Goal: find the biaxial strain in the (0001) plane at which the density of YCu5 (P6/mmm) reaches 7.817 g/cm³, within 0.007 g/cm³. Calculated with PBEsol in GPAW. Settings are limited to -1.5, -1, -0.5 and 0 %. Other values cannot be run.

Run 1, at -0.5 %, gives 7.860 g/cm³. Value too high at this point. Stretching a crystal usually lowers its density, so we try 0 % next. The run gives 7.815 g/cm³. This is within the tolerance of the target. The search ends. Interpolated: 7.817 g/cm³ exactly at about -0.022 %.